**Steering the minimum direct gap of AlPO4 (P3_121) with the biaxial strain in the (0001) plane**

Which biaxial strain in the (0001) plane puts the minimum direct gap of AlPO4 (P3_121) at 5.321 eV, allowing 0.007 eV either way? Runs with LDA in CP2K 2026.2 provide the answer. The atomic positions and cells come from an earlier relaxation with PBE. The calculations could be run only at -2, -1, 0, +1 and +2 %.

A first run at 0 % returns 5.356 eV. The value is too high. One run cannot tell us the direction, so we try −1 % next. The result is 5.391 eV. A straight line through the last two runs reaches the target at about +1.0 %. The nearest available setting is +1 %, which gives 5.323 eV. That counts as a match for 5.321 eV. The search stops after three runs.